For Na2Pt (P6_3/mmc), which biaxial strain in the (10-10) plane gives a density of 6.069 g/cm³, within 0.005 g/cm³? We answer this with calculations in VASP, using PBE. Only the settings 0, +0.5, +1 and +1.5 % are available for calculation.

Starting at 0 %, we obtain 6.176 g/cm³. As things stand the result is too high. We know that stretching a crystal usually lowers its density, and this points towards +0.5 %. That setting gives 6.140 g/cm³.

A linear estimate from the last two runs puts the target at roughly +1.49 %. We therefore run at +1.5 %, the closest available setting, and obtain 6.067 g/cm³. That is close enough to the target to count, and the search ends here.